The question was what strain along [0001] under uniaxial stress brings the volume per atom of SiC (P6_3mc) to 10.01 Å³, give or take 0.02 Å³. I searched for the answer with LDA in the unnamed code. The settings available to me are -4.5, -3, -1.5 and 0 %, and nothing in between.

I began with -3 %, which gave 9.90 Å³.

The last result was too low, and since stretching a crystal usually gives it more volume, -1.5 % was the sensible next setting. That run gave 10.02 Å³.

This meets the target of 10.01 Å³ within the tolerance, and I ended the search after two runs.

Exactly 10.01 Å³ should be reached near -1.62 %, interpolating between the results.